Among 13 crystals that contain gallium, we want the one whose band gap lies within 0.10 eV of 3.62 eV. We calculate the band gap for one candidate at a time with WC, using Quantum ESPRESSO. The structures used here were first relaxed with PBEsol. The tabulated values were then calculated on those fixed structures.

The table below gives the known mean atomic mass of each candidate.

| candidate | mean atomic mass (u) |
|---|---|
| Ga7As2P3N2 (Cm) | 54.20 |
| GaPb2BiO6 (P4/mmm) | 78.91 |
| Al5GaN6 (P3m1) | 24.06 |
| ScAlGa2O6 (R3) | 30.74 |
| GaIn2As2N (P3m1) | 77.20 |
| Ga2AsP (P-4m2) | 61.34 |
| ScGaSi2O7 (C2) | 25.71 |
| AlGaAsP (Pmm2) | 50.65 |
| GaCuO2 (P3m1) | 41.32 |
| YGa4BN6 (P3m1) | 38.55 |
| Sc4GaN5 (R-3m) | 31.96 |
| LuAlGa2O6 (R3) | 43.74 |
| MnGa4FeO8 (F-43m) | 36.98 |

In earlier results for crystals that contain gallium, candidates with a higher mean atomic mass mostly showed a smaller band gap. That trend guides the selection here. We start with ScGaSi2O7. It gives 4.16 eV. To bring the value down toward the target, we try a higher mean atomic mass. Sc4GaN5, at 31.96 u, gives 0.29 eV. Since the value is too low, the next choice is ScAlGa2O6, whose mean atomic mass of 30.74 u is lower. It yields 3.66 eV. This is close enough to the target, and the search among the candidates ends here after three runs.